This part of the work searches over strain along [0001] under uniaxial stress for GaAlAs2 (R3m) until its maximum zone-centre phonon frequency without LO shift matches 330.55 cm⁻¹ to within 1.00 cm⁻¹, using GFN1-xTB calculations in tblite. The available settings are -3, -1.5, 0, +1.5 and +3 %, and nothing in between can be run.

At +3 %, the starting point, the result is 316.29 cm⁻¹.

A value that is too low from the very end of the range narrows things down to one side. Our next run therefore used 0 %, and it returned 322.48 cm⁻¹.

Drawing a straight line through the last two results puts the target near -3.9 %. We ran the closest available setting, -3 %, and got 338.19 cm⁻¹.

From the last two points, a straight line hits the target at roughly -1.5 %. The closest setting on offer is -1.5 %, with a result of 330.82 cm⁻¹.

This meets the target of 330.55 cm⁻¹ within the tolerance, and the search is finished.

All runs from this round are collected below, oldest first.

| strain (%) | max. phonon at Γ, no LO shift (cm⁻¹) |
|---|---|
| 3 | 316.29 |
| 0 | 322.48 |
| -3 | 338.19 |
| -1.5 | 330.82 |